The aim here is to find the pressure at which Li2MoGeO6 (R-3) has an effective hole mass of 1.82 mₑ, within 0.01 mₑ. The effective hole mass was calculated with r2SCAN in VASP 6.6.1. The setting can take only the values 0, 2, 4, 6 and 8 GPa, and no other values were available for the calculations.

We started at 0 GPa, which gives 1.95 mₑ.
Because the first run was made at an extreme setting and its value came out too high, the search can move in one direction only. With 2 GPa, the result is 1.92 mₑ.
A straight line through the last two runs reaches the target at about 8.7 GPa. The nearest available setting is 8 GPa, which gives 1.80 mₑ.
The target therefore lies between the results at 2 GPa and 8 GPa, so the next run is at 6 GPa, between the two. It gives 1.85 mₑ.
None of the settings reaches the target of 1.82 mₑ within the tolerance. It lies between the results for the neighbours 6 GPa and 8 GPa. Of these, 8 GPa is closer, giving 1.80 mₑ, and a straight line between the two results reaches the target at about 7.2 GPa.